The question here is at which pressure the band gap of AlGaCu2O4 (P2/m) reaches 1.248 eV, to within 0.010 eV. We answer it with PBE+D3 calculations in CP2K. Only a fixed set of settings is available for the runs, namely 0, 2.5, 5, 7.5 and 10 GPa.

At 0 GPa, the starting point, the calculation yields 1.187 eV. We started at the edge of the range of settings. That result was too low, which left only the settings on one side as candidates. Of these, 2.5 GPa came next, with a result of 1.247 eV. That is close enough to the target of 1.248 eV, and no further runs were needed. In total the search took two runs.